The runs below search 9 crystals that contain silver for one with an effective hole mass of 0.877 mₑ, within 0.010 mₑ. Candidates are taken in turn, and each is calculated with mBJ in VASP. The crystal structures used here had already been relaxed with PBEsol before these calculations were run.

The table below shows the minimum direct gap of every candidate, as known from earlier calculations.

| candidate | minimum direct gap (eV) |
|---|---|
| Ag2H2SeO (Pm) | 1.008 |
| CsAgF2 (P4/mmm) | 4.814 |
| K2Ag2TeSe (P4mm) | 1.958 |
| AlAgSeS (Cc) | 2.622 |
| CsAgPb2I6 (P4/mmm) | 2.359 |
| GaAgSeS (Cc) | 1.816 |
| Ag2TeH2O (Pm) | 0.911 |
| InAgSeS (Cc) | 1.181 |
| ScAgS2 (R3m) | 2.591 |

The choice of candidates followed a trend seen in earlier results for crystals that contain silver, where a larger minimum direct gap mostly comes with a larger effective hole mass. A first calculation, for ScAgS2, returns 0.641 mₑ. Since the value lies below the target, the search moves to a larger minimum direct gap and takes AlAgSeS (2.622 eV), which yields 0.879 mₑ. This crystal is the one that was looked for, and the search stopped here.